Using PBEsol in VASP 6.6.1, we calculated the Fermi velocity for one candidate at a time in order to find which of 13 crystals that contain nickel reaches 4.196 ×10⁵ m/s within 0.080 ×10⁵ m/s.

The table below gives the volume per atom of every candidate as known from previous calculations.

```
candidate  structure  volume per atom (Å³)
CoNiMo          I4mm                11.893
CrNi3          P-6m2                10.535
MnNi2Hg      Heusler                13.320
NiPd2Pt         Pmm2                13.753
NiPtW2          Pmm2                14.127
NiPtS2         P-3m1                14.456
Fe2NiPt          R3m                12.362
GaNi2Ru      Heusler                12.041
TaNi2         I4/mmm                12.768
MnFeCoNi        P4mm                10.346
ZnNiPd2         Pmm2                13.273
ZnNi2Pb      Heusler                14.161
Fe3Ni         I4/mmm                10.303
```

Among crystals that contain nickel, earlier results show that a larger volume per atom generally goes with a higher Fermi velocity. This trend guided the choice of candidates.

The initial candidate was ZnNi2Pb, whose Fermi velocity came out at 5.927 ×10⁵ m/s. Since the value was too high, GaNi2Ru was calculated next, its volume per atom of 12.041 Å³ being smaller. The result was 1.512 ×10⁵ m/s. Linear estimation from the two most recent results points to a volume per atom of about 13.330 Å³. Among the remaining crystals, MnNi2Hg, with 13.320 Å³, is closest and gave 4.247 ×10⁵ m/s. This crystal thus satisfies the target of 4.196 ×10⁵ m/s and concludes the search.